**Setting biaxial strain in the (0001) plane to obtain a target density for ZnSnO3 (R-3)**

This search looked for the biaxial strain in the (0001) plane that brought the density of ZnSnO3 (R-3) to 6.73 g/cm³, with a tolerance of 0.01 g/cm³, using rigid-ion Morse in LAMMPS 22 Jul 2025. Only the settings 0, +0.5, +1 and +1.5 % were available for the runs.

At +1 %, the first run gave 6.78 g/cm³.

The current value was too high, and stretching a crystal usually lowers its density. Accordingly, +1.5 % was chosen as the next setting. Its run gave 6.73 g/cm³.

This was within the tolerance of the target, and the search ended after two runs.